Runs with PBE in the unnamed code were made to find the strain along [1-100] under uniaxial stress at which MoP (P6_3/mmc) had a density of 7.20 g/cm³, within 0.01 g/cm³. Calculations could be carried out only at -3, -1.5, 0, +1.5 and +3 %.

At -1.5 %, the first run gave 7.30 g/cm³.

At this point the result was too high. It is known that stretching a crystal usually lowers its density. The search therefore moved to +1.5 %, which gave 7.19 g/cm³. With the result within the tolerance around the target of 7.20 g/cm³, the search was complete after two runs.